## A target lattice parameter a among crystals of space group I-42m that contain oxygen

To find a lattice parameter a of 5.459 Å within 0.070 Å among 10 crystals of space group I-42m that contain oxygen, the candidates are calculated one by one with r2SCAN+rVV10 in the unnamed plane-wave code. The following table gives the known mean atomic mass of every candidate.

| candidate | mean atomic mass (u) |
|---|---|
| MgBe3O4 | 14.42 |
| SrCaSn2O6 | 46.11 |
| ZnBe3O4 | 19.55 |
| TiTa2SnO8 | 54.71 |
| SrSn2PbO6 | 62.82 |
| KZr2BiO6 | 52.65 |
| Be3HgO4 | 36.45 |
| CaBe3O4 | 16.39 |
| KTi2BiO6 | 43.98 |
| SrLaNb2O6 | 50.83 |

Earlier results for crystals of space group I-42m that contain oxygen show that those with a higher mean atomic mass mostly have a larger lattice parameter a. This guides the choice of candidates.

1. The first candidate is SrCaSn2O6, with a lattice parameter a of 5.592 Å.
2. Because the result is too high, KTi2BiO6 is calculated next. Its mean atomic mass of 43.98 u is lower, and it yields 5.439 Å.

The crystal therefore meets the requirement, and no further candidate is examined.